To find the biaxial strain in the (001) plane at which Ca3SiSe (Imma) has a mean nearest-neighbour distance of 2.8448 Å (within 0.0006 Å), calculations were run with r2SCAN using the unnamed code. The settings covered by the runs are -3, -2, -1 and 0 %. No other settings can be checked with this data.

A first run is made at 0 %. It gives 2.8491 Å. Because stretching a crystal usually moves its atoms apart, a value that is too high tells us which side to search next. The next setting is -1 %, with a result of 2.8452 Å. Since this falls within the tolerance, the search is complete.